For NiRuGe4 (R-3m), the biaxial strain in the (10-10) plane that gives a volume per atom of 15.953 Å³ within 0.010 Å³ is determined with PET-OMAD-S, using UPET. Runs are possible only at the following settings: -1, 0, +1 and +2 %.

At 0 %, a value of 15.795 Å³ is obtained in the first run.

The value obtained so far is too low. Since stretching a crystal usually gives it more volume, +1 % was run next, and 15.878 Å³ was obtained.

A straight line through the last two runs reaches the target at about +1.9 %. The nearest available setting, +2 %, gives 15.955 Å³.

The tolerance is met, and the search is concluded after three runs.

The runs are summarized in the following table in order of execution.

\begin{tabular}{lr}
\hline
strain (\%) & volume per atom (Å³) \\
\hline
0 & 15.795 \\
1 & 15.878 \\
2 & 15.955 \\
\hline
\end{tabular}